The task was to find which of 15 crystals of two elements had a minimum direct gap of 3.88 eV, within 0.10 eV. The minimum direct gap was calculated with r2SCAN0 in VASP for one candidate at a time. Before these calculations, the structures were relaxed with PBE.

The following table lists the mean atomic mass, already known for each candidate.

```
candidate  structure  mean atomic mass (u)
Nb2O5           Pbam                 37.97
GaP         wurtzite                 50.35
SnO2            Pbcn                 50.24
CdO        rock salt                 64.20
CuCl        wurtzite                 49.50
SnO2          rutile                 50.24
CuF         wurtzite                 41.27
CuI         wurtzite                 95.22
TiO2            Pbcn                 26.62
BP          wurtzite                 20.89
GaN         wurtzite                 41.87
SiO2          rutile                 20.03
HgS           P6_3mc                116.33
RuP2            Pnnm                 54.34
ZnS           P6_3mc                 48.72
```

Earlier results for crystals of two elements showed that those with a higher mean atomic mass mostly had a smaller minimum direct gap, and this guided the choice of candidates. The calculation for the first candidate, HgS, gave 1.17 eV. The value fell short of the target, so the search turned to a crystal with a lower mean atomic mass, CdO at 64.20 u. The result was 2.98 eV. Drawing a straight line through the last two results gave a mean atomic mass of about 38.28 u for the target. We chose Nb2O5, whose mean atomic mass of 37.97 u was nearest among those left, and obtained 4.91 eV. A linear estimate from the last two results placed the target near a mean atomic mass of 51.97 u. The closest remaining candidate was GaP (50.35 u), which gave 3.04 eV. A straight line through the last two results put the target at a mean atomic mass of about 44.79 u. Of the candidates left, GaN came nearest, at 41.87 u, and it gave 3.94 eV. That result matched 3.88 eV within the tolerance, so the search stopped after five runs.